This search looks for the biaxial strain in the (100) plane at which the strain normal to the plane of AlAg (C2/m) comes to 0.66 %, within 0.10 %, using PET-MAD-S 1.6 in UPET. The available runs cover -1, -0.5, +0.5 and +1 % and no other settings.

The first run, at +0.5 %, gives -0.60 %.

The current result is too low, and a crystal that is stretched in a plane usually gets thinner across it. The next run therefore uses -1 % and yields 1.30 %.

The last two runs, joined by a straight line, point to roughly -0.49 %. At -0.5 %, the nearest available setting, the result is 0.65 %.

The target of 0.66 % is met within the tolerance, so no further run is needed.

The table below lists all runs described above in the order in which they were made.

```
strain (%)  normal strain (%)
0.5                     -0.60
-1                       1.30
-0.5                     0.65
```